There are 11 crystals that contain zinc to choose from. The aim is a maximum atomic spin moment of 2.7 μB, within 0.2 μB. Candidates are calculated one after the other with PBE+U in VASP 6.6.1.

We already have the volume per atom of each candidate from earlier calculations. The values are as follows.

```
candidate    structure  volume per atom (Å³)
KZnFeF6           Imma                  16.0
EuZn5Ga       P6_3/mmc                  18.3
Eu2Zn3Sn        Pmc2_1                  24.9
Ca2GdZn9Co6     P6/mmm                  15.8
Zn3CrInO6          R3m                  12.4
KMnZnF6           Imma                  15.9
Nb2ZnNi3O9        P3c1                  11.1
ZnCoGeO4          Pnma                  11.5
VZn3B2O8        Pmc2_1                  10.1
K4Mn3ZnF12       Im-3m                  15.1
K2ZnFe2O4         C2/c                  15.7
```

For crystals that contain zinc, earlier results link volume per atom and maximum atomic spin moment. When the volume per atom is larger, the maximum atomic spin moment is mostly larger as well. This guides the search.

The first candidate is Ca2GdZn9Co6. Its maximum atomic spin moment comes out at 7.0 μB.

The result is too high. The search moves to a smaller volume per atom. The next candidate is VZn3B2O8, at 10.1 Å³. It yields 1.1 μB.

A linear estimate from the last two results points to a volume per atom of about 11.6 Å³. The closest remaining candidate is ZnCoGeO4, with 11.5 Å³. Its result is 2.7 μB.

The value meets the target of 2.7 μB. The search ends with this crystal.